## Dependence of the mean nearest-neighbour distance of GaAgO2 (P6_3/mmc) on biaxial strain in the (0001) plane

Calculations with PBE in Quantum ESPRESSO 7.5 are used to find the biaxial strain in the (0001) plane at which the mean nearest-neighbour distance of GaAgO2 (P6_3/mmc) is 2.037 Å, within 0.001 Å. Calculations can be carried out only at -3.6, -2.4, -1.2 and 0 %.

At 0 %, the first calculation yields 2.045 Å. The current value is too high. It is known that stretching a crystal usually moves its atoms apart. The search therefore moves to -2.4 %, which yields 2.028 Å. From a linear estimate based on the last two runs, the target lies at about -1.1 %. The next run is therefore made at -1.2 %, the nearest available setting, and gives 2.036 Å. At -1.2 %, the value of 2.036 Å falls within the tolerance, which concludes the search after three runs.